The task was to identify which of 11 crystals that contain tungsten has a mean nearest-neighbour distance of 2.1408 Å within 0.0300 Å. The mean nearest-neighbour distance was computed successively for individual candidates with LDA in SIESTA. The following table gives the known mean atomic mass of each candidate.

```
candidate         mean atomic mass (u)
WMoN2 (Pmm2)                        77
WMoO6 (I4/mmm)                      47
WMoN2 (P-6m2)                       77
WMoTe2Se2 (P3m1)                   115
AlCuW2O8 (P2)                       49
WMo3TeS7 (Pm)                       69
Cr2WMoN4 (P3m1)                     55
WSe2 (P6_3/mmc)                    114
TiW2Se6 (R-3)                       99
TaNb2W2 (I4/mmm)                   147
WC (wurtzite)                       98
```

The choice of candidates was guided by earlier results for crystals that contain tungsten, in which a higher mean atomic mass mostly goes with a larger mean nearest-neighbour distance. The first candidate, WMoO6, gives a mean nearest-neighbour distance of 1.8738 Å. To raise the result, we selected a crystal with a higher mean atomic mass: WMoN2 (Pmm2), at 77 u. Its calculation yields 2.1519 Å. This agrees with the target of 2.1408 Å within the tolerance, so this crystal is the one sought, identified after two runs.